Finding the biaxial strain in the (110) plane that gives BaTiO3 (cubic perovskite) a target density

The question here is at which biaxial strain in the (110) plane the density of BaTiO3 (cubic perovskite) reaches 6.19 g/cm³, within 0.01 g/cm³. We answer it with PBEsol calculations in VASP. The settings available for a run are -0.75, 0, +0.75 and +1.5 %, and nothing in between.

To begin, we calculate at 0 %. The result is 6.12 g/cm³. So far the value is too low, and stretching a crystal usually lowers its density. That points to -0.75 % as the next setting, and it gives 6.19 g/cm³. That is close enough to 6.19 g/cm³, and the search ends after two runs.